Among 9 crystals of three elements, we looked for one with a longitudinal speed of sound of 6.4 km/s, within 0.1 km/s. The longitudinal speed of sound was calculated with SevenNet-0 in SevenNet, candidate by candidate. We started from earlier results. The table gives the volume per atom for each candidate.

| candidate | structure | volume per atom (Å³) |
|---|---|---|
| Si2P2S | Cmc2_1 | 20.14 |
| ThCo2Ge2 | P4/nmm | 16.68 |
| TaHgO3 | cubic perovskite | 13.05 |
| Ni2PdPt | P2/m | 13.50 |
| NbW2Mo | P2/m | 16.58 |
| LiBiTe2 | R-3m | 29.79 |
| NaBiO2 | R-3m | 15.57 |
| Hf2Nb3N5 | I4/mmm | 11.38 |
| YInO3 | R32 | 14.18 |

We relied on a trend seen in crystals of three elements. Where the volume per atom was larger, the longitudinal speed of sound was mostly lower. The next candidate was picked on that basis.

First came NbW2Mo. Its longitudinal speed of sound was 4.8 km/s. That was too low. So a crystal with a smaller volume per atom came next: TaHgO3, with 13.05 Å³. It gave 4.8 km/s. The value fell short, so we moved to a smaller volume per atom. Hf2Nb3N5, at 11.38 Å³, gave 6.4 km/s. That was within the tolerance, so this crystal was the one sought. No more crystals were tried.